To find the pressure at which Zn2AsI (P-6m2) had a mean nearest-neighbour distance of 2.681 Å, within 0.001 Å, a series of PBEsol calculations was run in VASP. Runs could be performed only at 0, 0.5, 1 and 2 GPa.

At 0 GPa, the first run gave 2.690 Å.

At this stage the result was too high. It is known that pressure usually brings the atoms closer together, so the search moved to 1 GPa. There the value was 2.681 Å. The result lay within the tolerance of the target, so the search for 2.681 Å was complete after two runs.